## Single layers: looking for a chosen in-plane Young's modulus

Among 8 single layers, we want one whose in-plane Young's modulus comes to 49 N/m, within 2 N/m. Calculations run one candidate at a time with PET-OMat-S+D3(BJ) in UPET 0.3.1.

Earlier calculations give the mean nearest-neighbour distance of each candidate, listed below.

```
candidate,mean nearest-neighbour distance (Å)
WMoTe4,2.722
WMoSe4,2.533
PtSeS,2.443
InSbTe3,2.966
WMoS4,2.404
PbI2,3.245
In6TeSe3S2,2.632
AlB3P4,1.915
```

Past results for single layers point the way: a larger mean nearest-neighbour distance has mostly come with a lower in-plane Young's modulus, and the choice follows from that.

1. The first candidate is PbI2, and its in-plane Young's modulus comes out as 13 N/m.
2. Too low a value calls for a smaller mean nearest-neighbour distance. The candidate InSbTe3, with 2.966 Å, is calculated next and gives 49 N/m.

This crystal meets the requirement, which finishes the search after two runs.